This report tracks a search for the biaxial strain in the (010) plane that brings the volume per atom of K2HBrO (P2_1/m) to 23.3 Å³ within 0.1 Å³, using vdW-DF-cx in SIESTA. The available settings are limited to -1.6, -0.8, 0, +0.8 and +1.6 %.

The first result, at +0.8 %, is 23.0 Å³. The value so far is too low. Since stretching a crystal usually gives it more volume, the next run used +1.6 %, which gave 23.3 Å³. That lies within tolerance of the target of 23.3 Å³. The search ends after two runs.